Calculations with PBEsol in the unnamed plane-wave code are used to locate the biaxial strain in the (0001) plane at which GaIn3Sb2P2 (R3m) has a mean nearest-neighbour distance of 2.596 Å, within 0.001 Å. Calculations are available only at 0, +1.2, +2.4 and +3.6 %.

At 0 %, the starting point, the value is 2.569 Å. It is known that stretching a crystal usually moves its atoms apart. Given a result that is too low, the search continued with +1.2 %, which gave 2.578 Å.

A linear estimate from the last two runs places the target near +3.6 %. The closest setting that can be used is +3.6 %, and it yields 2.597 Å. This lies within the tolerance, and the search ends after three runs.

Every run mentioned above appears in the following table, ordered as the runs were carried out.

```json
[
  {"strain (%)": 0, "mean nearest-neighbour distance (Å)": 2.569},
  {"strain (%)": 1.2, "mean nearest-neighbour distance (Å)": 2.578},
  {"strain (%)": 3.6, "mean nearest-neighbour distance (Å)": 2.597}
]
```